# Search over share of Ga replaced by In for a target band gap of GaAlP2 (R3m)

It is to be determined at which share of Ga replaced by In the band gap of GaAlP2 (R3m) is 1.63 eV, with a tolerance of 0.01 eV. PBE+D3(BJ) calculations in GPAW are used for this. Relaxation of the crystal structures was carried out earlier with PBE. The choice of setting is confined to 0, 33.3, 66.7 and 100 %, as runs cannot be performed anywhere else.

A first run was made at 66.7 %, giving 1.48 eV. This value is too low, and from a single run the direction of the correction cannot be told, so a second run was made at 100 %. It gave 1.40 eV. The linear estimate based on the last two runs is about 4 %. Since 0 % is the nearest available setting, it was chosen, giving 1.63 eV. This meets the target of 1.63 eV: at 0 %, 1.63 eV was obtained, after three runs in all.

All runs described above are listed below in the order in which they were carried out.

```
share replaced (%)  band gap (eV)
66.7                         1.48
100                          1.40
0                            1.63
```